Finding the biaxial strain in the (0001) plane that gives SiO2 (P3_121) a chosen isotopically pure lattice thermal conductivity at 300 K

Our goal is an isotopically pure lattice thermal conductivity at 300 K of 3.73 W/(m K) for SiO2 (P3_121), within 0.10 W/(m K), and the setting we can change is the biaxial strain in the (0001) plane. We find it by running PET-OMat-S calculations in UPET 0.3.1. Only the following settings are open to us for calculations: -1, 0, +1 and +2 %. Any answer must come from one of these.

The search starts at +1 %, where the result is 4.53 W/(m K). The value is above the target. With only one result, we do not yet know which direction lowers it, so we try -1 % next and get 6.53 W/(m K).

The last two runs define a straight line, and that line reaches the target near +1.8 %. The closest setting on offer is +2 %. It gives 3.76 W/(m K). This meets the target: at +2 %, the value is 3.76 W/(m K), close enough to 3.73 W/(m K). That took three runs.

Here is a summary of each run in this example, in the same order as they were carried out.

\begin{tabular}{lr}
\hline
strain (\%) & lattice thermal conductivity at 300 K, single isotopes (W/(m K)) \\
\hline
1 & 4.53 \\
-1 & 6.53 \\
2 & 3.76 \\
\hline
\end{tabular}